## The minimum optical phonon frequency of crystals with the fluorite structure and the selection of a candidate

We looked for a crystal with a minimum optical phonon frequency of 82.6 cm⁻¹, within 7.0 cm⁻¹, among 11 crystals with the fluorite structure. Each candidate was calculated in turn with PET-OMAD-S in UPET 0.3.1. Earlier calculations had already given the volume per atom for every candidate. These values are collected below.

```
candidate  volume per atom (Å³)
ZrSe2                    22.866
PdSi2                    15.875
PtGe2                    17.974
MgF2                     10.011
CdF2                     13.052
PdGe2                    17.793
BaF2                     19.451
PbF2                     17.107
AuSb2                    25.876
HgF2                     14.125
PbCl2                    27.678
```

In choosing among the candidates, use was made of earlier results for crystals with the fluorite structure: those with a larger volume per atom had mostly shown a lower minimum optical phonon frequency. The first crystal calculated was PbF2. Its minimum optical phonon frequency came out at 104.9 cm⁻¹. The value lay above the target. The next candidate therefore had a larger volume per atom: BaF2, with 19.451 Å³, which gave 174.5 cm⁻¹. Against expectation, the result for BaF2 lay further from the target, showing that the volume per atom was not all that counted. Further candidates followed. As the value was above the target, PbCl2 was calculated next, having a larger volume per atom, 27.678 Å³. It gave 75.4 cm⁻¹. A straight line through the two most recent results met the target at a volume per atom of about 27.080 Å³. Since AuSb2 came nearest with 25.876 Å³, it was taken next and gave 86.1 cm⁻¹. The crystal examined last was accordingly the one being looked for.